**Identifying one of the crystals that contain gallium with a specified bulk modulus**

This entry records a search among 15 crystals that contain gallium for one with a bulk modulus of 48 GPa, to within 3 GPa. Candidates are calculated one after another using PW91 in SIESTA. The table below lists the volume per atom of the candidates, taken from previous calculations.

| candidate | structure | volume per atom (Å³) |
|---|---|---|
| GaAlN2 | P3m1 | 11.29 |
| GaAs | rock salt | 20.00 |
| YGaN2 | P-4m2 | 15.12 |
| AlGaBiSb | P3m1 | 32.02 |
| GaH2F | P4/mmm | 12.01 |
| GaIn2Sb3 | Imm2 | 34.62 |
| YGa2 | P6/mmm | 21.23 |
| AlGaAg2Te4 | I-4 | 31.98 |
| GaBP2 | R3m | 16.39 |
| CaGa2Se4 | I-4 | 27.22 |
| LuGaIn2 | P4/mmm | 22.71 |
| GaP | wurtzite | 21.23 |
| LaGa2 | P6/mmm | 24.27 |
| Ga2Pt | antifluorite | 18.31 |
| GaAlSb2 | P3m1 | 30.34 |

Earlier results for crystals that contain gallium show that those with a larger volume per atom mostly have a lower bulk modulus. This trend guides the choice of candidates here.

1. The search began with YGaN2. Its bulk modulus came out as 122 GPa.
2. The result exceeds the target. The next candidate is therefore GaAlSb2, whose volume per atom is larger at 30.34 Å³. Its result was 47 GPa.

This identifies the crystal in question, and no further candidates were examined.